Using LDA in GPAW, we compute the band gap of 12 crystals of space group R-3c one by one until a candidate reaches 3.2 eV within 0.2 eV. The crystal structures come from a prior relaxation with r2SCAN. For every candidate, the mean atomic mass is already known and appears in the table below.

```json
[
  {"candidate": "LiBiO3", "mean atomic mass (u)": 52.8},
  {"candidate": "LuBO3", "mean atomic mass (u)": 46.8},
  {"candidate": "LuYO3", "mean atomic mass (u)": 62.4},
  {"candidate": "YAlO3", "mean atomic mass (u)": 32.8},
  {"candidate": "LuAsO3", "mean atomic mass (u)": 59.6},
  {"candidate": "LiTaO3", "mean atomic mass (u)": 47.2},
  {"candidate": "TeSe3", "mean atomic mass (u)": 91.1},
  {"candidate": "In2O3", "mean atomic mass (u)": 55.5},
  {"candidate": "TeS3", "mean atomic mass (u)": 55.9},
  {"candidate": "InBO3", "mean atomic mass (u)": 34.7},
  {"candidate": "LuScO3", "mean atomic mass (u)": 53.6},
  {"candidate": "Lu2Se3", "mean atomic mass (u)": 117.4}
]
```

The choice of candidates follows a trend seen in earlier results for crystals of space group R-3c. In these, a higher mean atomic mass usually comes with a smaller band gap.

1. In2O3 comes first, with a calculated band gap of 1.1 eV.
2. To bring the value up, we move to YAlO3, which has a lower mean atomic mass (32.8 u). Its result is 5.0 eV.
3. From a straight line through the two most recent results, the target corresponds to a mean atomic mass of about 43.3 u. The closest remaining crystal is LuBO3 (46.8 u), with a result of 4.9 eV.
4. Since the result is too high, the next candidate has a higher mean atomic mass. LiBiO3 (52.8 u) gives 0.7 eV.
5. A straight line through the last two results puts the target at a mean atomic mass of about 49.2 u. Of the remaining candidates, LiTaO3 comes closest (47.2 u) and gives 3.2 eV.

With this result inside the tolerance, the search identifies this crystal and concludes after five runs.